At what share of Ga replaced by In does the band gap of Ga3AlN4 (Pmc2_1) come to 1.24 eV (within 0.10 eV)? To find out, we ran LDA calculations in SIESTA. Only a fixed set of settings is available for runs, namely 0, 50, 83.3 and 100 %.

Our first run is at 83.3 %, with a result of 0.78 eV. That is too low, and from one run we cannot tell which way to go, so the second run is at 50 %. It gives 1.25 eV. This is close enough to the target of 1.24 eV, which ends the search after two runs.